## Determination of the biaxial strain in the (100) plane that yields a prescribed Fermi velocity in PtIrW2 (Pmm2)

A sequence of runs with PBEsol in VASP 6.6.1 is carried out to identify the biaxial strain in the (100) plane at which the Fermi velocity of PtIrW2 (Pmm2) equals 4.997 ×10⁵ m/s within 0.020 ×10⁵ m/s. The settings considered here are restricted to -2.25, -1.5, -0.75 and 0 %.

The search is begun at -0.75 %, where 5.283 ×10⁵ m/s is found.

Since the value is too high and the direction of change is not yet known, a second calculation is carried out at -2.25 %, yielding 4.997 ×10⁵ m/s.

The target is thus reached within the tolerance, and the search was completed after two runs.